## Finding the biaxial strain in its plane that gives MoSe2 (single layer) the wanted band gap

We need the biaxial strain in its plane that brings the band gap of MoSe2 (single layer) to 1.534 eV, within 0.008 eV. Runs are made with PBEsol in FLEUR MaX-R8.1. Geometry relaxation was done with a different method, r2SCAN, before these calculations. The run grid is fixed at -2, -1, 0, +1 and +2 %. Points between these settings cannot be run.

Start at 0 %. Result: 1.436 eV. The value is below target. To find the direction, we run at -2 %. Result: 1.557 eV. The target lies between the results at -2 % and 0 %. Next is -1 %, between them. It gives 1.537 eV. 1.537 eV at -1 % is close enough to 1.534 eV. The search ends after three runs.